We have been working through 15 crystals of four elements to find one with a band gap of 2.04 eV, within 0.06 eV, by calculating the band gap of each candidate in turn with PBEsol in VASP 6.6.1.

Previous calculations provide the formation energy for all candidates, which are summarised in the table that follows.

| candidate | formation energy (eV/atom) |
|---|---|
| TaSi3Ge2C2 (Pm) | 0.2533 |
| Hf2TaNbGe4 (Pmmm) | −0.3541 |
| Mn6GeSnC2 (P4/mmm) | −0.1369 |
| ScAgSeS (R3m) | −1.1200 |
| MnNi5PdPt (Pmmm) | −0.0395 |
| Ga4Te2Se3S (Cm) | −0.4942 |
| CsGeI2Cl (Pmm2) | −1.1391 |
| TiVCu3Pb3 (P4mm) | 0.3047 |
| Cs2Pb2Br3Cl3 (P-4m2) | −1.4666 |
| TaNbBi2O8 (Pm) | −2.0877 |
| ScV2BrN2 (P-6m2) | −1.0890 |
| Rb2LiBiCl6 (P4/mmm) | −1.5522 |
| Zr3HfSi4C8 (Cm) | −0.0470 |
| MnAl2ReGe2 (P-4m2) | −0.1231 |
| Y3Sc2B3N8 (Pm) | −1.0500 |

Since earlier work on crystals of four elements found that a higher formation energy usually accompanies a smaller band gap, the candidates were chosen with this in mind.

For TaSi3Ge2C2, the first candidate, the band gap turned out to be 0.00 eV.

The result was too low. We therefore chose a candidate with a lower formation energy, Rb2LiBiCl6 with −1.5522 eV/atom, and obtained 1.50 eV.

Since the value lay below the target, the next candidate was TaNbBi2O8, which has a lower formation energy of −2.0877 eV/atom, and its calculation returned 2.07 eV.

This brought the search to an end after three runs: TaNbBi2O8 gives 2.07 eV, as close to 2.04 eV as required.